**Identification of a crystal with a target transverse speed of sound among crystals that contain antimony**

Among 10 crystals that contain antimony, the one with a transverse speed of sound of 2.282 km/s, within 0.050 km/s, was sought. The transverse speed of sound was calculated for one candidate at a time at the PET-OMat-S level with UPET. The mean atomic mass of each candidate, which is already known, is listed in the following table.

```
candidate           mean atomic mass (u)
In2SbP (R-3m)                       95.6
Al3SbAsP (C222_1)                   51.4
AlInSbAs (Pmm2)                     84.6
Cu3Sn2Sb2 (Cm)                      95.9
Ga4SbAs3 (P-43m)                    78.2
Ga2In2SbP3 (Amm2)                   73.0
Ga5BSb5As (Pmm2)                    86.9
Ga7Sb2As2P3 (R3m)                   69.6
Al2GaInSb2As2 (Pm)                  79.0
In2AuSb3 (Cm)                      132.0
```

Among crystals that contain antimony, a higher mean atomic mass has been found in earlier results to go mostly with a lower transverse speed of sound, and the selection was guided accordingly. The search was started with Ga5BSb5As, giving 2.128 km/s. The value being below the target, the next candidate was Al2GaInSb2As2, which has a lower mean atomic mass (79.0 u). It gave 2.498 km/s. According to a linear estimate, the target corresponded to a mean atomic mass of about 83.6 u. The next candidate was AlInSbAs (84.6 u), which gave 2.353 km/s. The search was ended without a match after three runs. From the results obtained and the rule used to guide the search, the wanted crystal would be expected to have a mean atomic mass between 84.6 u and 86.9 u, but none of the untried candidates falls within this interval. The closest value was found for AlInSbAs, at 2.353 km/s.